One at a time, 10 crystals that contain indium are calculated with r2SCAN+D3(BJ)+SOC in the unnamed code until one has a minimum direct gap of 0.9 eV, within 0.1 eV.

Values of volume per atom for the candidates come from earlier calculations and are given below.

| candidate | volume per atom (Å³) |
|---|---|
| Cs2InAgBr6 (Fm-3m) | 33.193 |
| In4TeSeS2 (P3m1) | 29.375 |
| Cs2InAgF6 (Fm-3m) | 18.329 |
| AlInCu2SeS3 (P1) | 20.184 |
| InAlSb2 (Pmn2_1) | 31.628 |
| GaIn3P4 (Cm) | 23.962 |
| AlInP2 (Pmn2_1) | 22.654 |
| InP (R-3m) | 25.523 |
| Cs2InAgCl6 (Fm-3m) | 28.518 |
| InAlN2 (Pmn2_1) | 12.617 |

In earlier results for crystals that contain indium, the minimum direct gap was mostly smaller where the volume per atom was larger. This rule, limited to crystals that contain indium, informs the selection. The first candidate is GaIn3P4, with a minimum direct gap of 1.2 eV. That is too high, so next comes a crystal with a larger volume per atom: InP, at 25.523 Å³. It gives 0.9 eV. Having found the crystal that meets the target, the search stops after two runs.